The aim is to find the strain along [100] under uniaxial stress at which TiTaSi4 (F222) has a density of 6.682 g/cm³, to within 0.010 g/cm³. Calculations were performed with PBEsol using SIESTA 5.4.2. Calculations are available only at the following settings: 0, +1.5, +3 and +4.5 %.

A first calculation at 0 % gives 6.710 g/cm³.

As stretching a crystal usually lowers its density, and the value obtained so far was too high, the search continued with +3 %. The result was 6.569 g/cm³.

With the target enclosed by the runs at 0 % and +3 %, the next calculation is at +1.5 %, which gives 6.639 g/cm³.

No setting meets the tolerance. The target of 6.682 g/cm³ lies between the results for the neighbouring settings 0 % and +1.5 %, but neither is close enough. The closer of the two is 0 %, with 6.710 g/cm³. A straight line between the two results reaches the target at about +0.6 %.